### The mean nearest-neighbour distance across crystals of space group I4/mmm that contain palladium: a search for one value

Which of 14 crystals of space group I4/mmm that contain palladium has a mean nearest-neighbour distance of 2.664 Å, within 0.010 Å? We calculate the mean nearest-neighbour distance with r2SCAN in the unnamed plane-wave code, one candidate at a time. The mean atomic mass is known for all candidates. The table collects it.

| candidate | mean atomic mass (u) |
|---|---|
| Pd2W | 132 |
| NiPdSn | 95 |
| InCuPd2 | 98 |
| MnCo5Pd2 | 70 |
| PdPt3 | 173 |
| Pd8Mo | 105 |
| Au3Pd | 174 |
| Ta8Pd | 173 |
| LaPd2Ge2 | 99 |
| Ti3Pd2 | 71 |
| AgPdSn | 111 |
| CaPd2Si2 | 62 |
| TlPd3 | 131 |
| Co2Pd3Si10 | 48 |

Earlier results for crystals of space group I4/mmm that contain palladium show that those with a higher mean atomic mass mostly have a larger mean nearest-neighbour distance. We use this to guide the choice.

We start with Au3Pd, whose mean nearest-neighbour distance comes out at 2.858 Å. The value is too high. Next comes AgPdSn, whose mean atomic mass of 111 u is lower, and it gives 2.730 Å. Linear estimate: a mean atomic mass of about 79 u. Among the remaining crystals, Ti3Pd2 (71 u) comes nearest, and its result is 2.659 Å. With this crystal the search is complete after three runs, since it is the one we are looking for.